The goal is a volume per atom of 11.14 Å³ for ZrHfO4 (P-4m2), within 0.02 Å³. We change the strain along [001] under uniaxial stress and calculate the volume per atom with PBEsol, using VASP. You can run the calculation at 0, +1.2, +2.4 and +3.6 %, but at no other setting.

At +3.6 %, the first run gives 11.26 Å³.

With +2.4 % we get 11.15 Å³. We chose this setting because the last value was too high and stretching a crystal usually gives it more volume.

We are close enough to 11.14 Å³ now, so we stop. In total we made two runs.